This search seeks the shear strain between [11-20] and [0001] at which the minimum direct gap of PtS2 (CdI2 type) equals 0.91 eV within 0.01 eV, computed with r2SCAN+D3(BJ) in the unnamed plane-wave code. The accessible settings are restricted to 0, +2.25, +4.5 and +6.75 %.

A first calculation at 0 % yields 1.04 eV. An end setting was tried first, and its result exceeded the target. Settings on one side are left, so +2.25 % is run next, yielding 0.97 eV.

The linear estimate is about +4.2 %. Its nearest available setting, +4.5 %, returns 0.90 eV. This meets the target of 0.91 eV within tolerance, ending the search after three runs.